Solution: choosing among sheets that contain phosphorus by ionisation energy

We look among 8 sheets that contain phosphorus for one with an ionisation energy of 4.408 eV, within 0.040 eV. Each candidate is calculated separately with r2SCAN in GPAW. We did not relax the structures again, since they had already been relaxed with PBEsol.

From earlier calculations we have the following values of band gap for the candidates.

| candidate | band gap (eV) |
|---|---|
| AlGaP2S6 | 1.704 |
| HgPSe2S | 1.882 |
| AlGaPBr | 0.678 |
| AlFeP2S6 | 0.616 |
| Al2PBr | 0.766 |
| ZrHfP2Cl2 | 1.449 |
| ZrHfP2ICl | 1.361 |
| ZrHfP2I2 | 1.420 |

In earlier work on sheets that contain phosphorus, crystals with a larger band gap mostly had a higher ionisation energy. We rely on this trend, within sheets that contain phosphorus, to pick the next candidate. Our first candidate, ZrHfP2I2, gives 5.754 eV. The value exceeds the target, so AlFeP2S6, with a smaller band gap of 0.616 eV, comes next and gives 4.417 eV. The search ends here, since this is the crystal we wanted.